Finding the pressure that gives GaAs (wurtzite) a target density

We want the density of GaAs (wurtzite) to come to 5.111 g/cm³, give or take 0.020 g/cm³, and we look for the pressure that does this. Each run is a GFN1-xTB calculation in tblite. Only 0, 0.5, 1 and 2 GPa can be chosen as settings for a run.

We begin with 0 GPa, which gives 4.988 g/cm³. So far the result is too low. We know that pressure raises the density, and this tells us which side to move to. The next setting is 0.5 GPa, and it gives 5.034 g/cm³. Fitting a straight line through the last two results gives about 1.34 GPa. The next run is at 1 GPa, as close as we can get, and it gives 5.081 g/cm³. Right direction, not yet far enough. Going on to 2 GPa gives 5.165 g/cm³. Here the search ends without a match. The results for 1 GPa and 2 GPa lie on either side of 5.111 g/cm³, and both are outside the tolerance. The better of the two is 1 GPa, at 5.081 g/cm³. Linear interpolation puts the target at about 1.36 GPa.